Which of the 15 crystals of four elements has a formation energy of -0.582 eV/atom, to within 0.060 eV/atom? Calculations with PBE+U in VASP answer this, taking one candidate at a time. For every candidate the mean atomic mass is available in advance:

| candidate | structure | mean atomic mass (u) |
|---|---|---|
| Sr2CrInO5 | Ima2 | 46.9 |
| V3Ag2PtO8 | Cmc2_1 | 49.4 |
| TlCoAsO4 | C2/c | 57.5 |
| Mg3FeSi2O8 | Pmc2_1 | 22.4 |
| Rb2Mn3PdO6 | R3m | 44.8 |
| Sr2Ti2MnO7 | P-42_1m | 36.5 |
| V2MnCu6F18 | P-3m1 | 32.6 |
| BaCoCuF7 | C2 | 39.3 |
| K2Ni2Ge2O7 | P-31m | 34.8 |
| NaLiNi2F7 | C2/m | 25.5 |
| Cs4Ni3HgF12 | Cmmm | 56.8 |
| Eu2TmGa9Pt2 | Immm | 106.5 |
| Sr2AlFeO5 | Ima2 | 37.6 |
| NaSrNi2F7 | Imma | 32.8 |
| BaCr2Fe2O8 | R-3 | 37.0 |

Among crystals of four elements, a higher mean atomic mass has in earlier results mostly gone with a higher formation energy. The choice of candidates follows this rule.

The first run, on NaSrNi2F7, yields -2.987 eV/atom.

Too low. Next: Eu2TmGa9Pt2, with a higher mean atomic mass (106.5 u). Result: -0.579 eV/atom.

This crystal is the one sought, and the search ends after two runs.